My goal was a maximum atomic spin moment of 3.10 μB for MnCoNiPd (Pmmm), within 0.01 μB, by adjusting the biaxial strain in the (001) plane. I did the calculations in VASP 6.6.1 at the PBEsol level. I can't choose the setting freely. The runs can be done at -1, -0.5, 0, +0.5 and +1 % and at no other values.

I started at 0 % and got 3.13 μB. That is too high, and from one run I couldn't tell which way to go, so I tried +0.5 % next. It gave 3.16 μB. Following a straight line through the last two results, I expected the target near -0.50 %. So I tried -0.5 %, the nearest setting, and got 3.10 μB. This is close enough to 3.10 μB, and the search ended with that run.